We looked for the biaxial strain in the (0001) plane that brings the density of AlGa2InSe4 (P3m1) to 4.78 g/cm³, with a tolerance of 0.01 g/cm³, using PET-MAD-S 1.6+D3(BJ) in UPET 0.3.1. Only the settings -2, -1, 0, +1 and +2 % were possible for the runs.

The first run, at 0 %, gives 4.85 g/cm³. Our current value is too high. From physics we expect that stretching a crystal usually lowers its density. Following that, we chose +2 %, and it gave 4.71 g/cm³. Drawing a straight line through the last two results puts the target near +1.0 %, so we ran the closest available setting, +1 %, and got 4.78 g/cm³. This meets the target: at +1 %, the value is 4.78 g/cm³, which is close enough to 4.78 g/cm³. We needed three runs in total.